## Finding a crystal with a target density of states near the Fermi level among crystals that contain lanthanum

Out of 10 crystals that contain lanthanum, which has a density of states near the Fermi level of 4.5 states/eV per atom, within 0.1 states/eV per atom? I computed candidates one after another with PBEsol in VASP. Each candidate's mean nearest-neighbour distance, from earlier calculations:

```
candidate           mean nearest-neighbour distance (Å)
CaLa2BiO6 (R-3)                                   2.280
LaSm (R-3m)                                       3.608
LaGaPb (P6_3/mmc)                                 2.940
LaInRh2Bi (I4mm)                                  2.772
LaMnSi2 (P4/mmm)                                  2.599
La2CoSiO6 (P4/mmm)                                1.968
LaScTiBiO6 (R3)                                   2.076
LaTiSO2 (P4/mmm)                                  2.219
La2Al3In (Pmm2)                                   2.879
LaPb3 (Cu3Au type)                                3.451
```

For crystals that contain lanthanum, previous calculations show mean nearest-neighbour distance and density of states near the Fermi level mostly rising together: a larger mean nearest-neighbour distance, a higher density of states near the Fermi level. The choice follows from that. Starting with LaTiSO2: 0.4 states/eV per atom. Too low. A larger mean nearest-neighbour distance should help, so the next candidate is LaSm, with a mean nearest-neighbour distance of 3.608 Å. It gives 4.6 states/eV per atom. So this one matches 4.5 states/eV per atom, and the search ends here.